**The strain along [100] under uniaxial stress at which NbVO4 (Cmmm) reaches the target density**

The aim is to find the strain along [100] under uniaxial stress at which NbVO4 (Cmmm) has a density of 5.34 g/cm³, to within 0.01 g/cm³. Each run uses PBEsol in VASP. Results can be obtained at -3, -2, -1 and 0 %, but not at intermediate settings.

A first calculation at -1 % yields 5.37 g/cm³. The value so far is too high. Since stretching a crystal usually lowers its density, the next setting is 0 %. It gives 5.34 g/cm³. The search ends here, after two runs. The result is within the tolerance.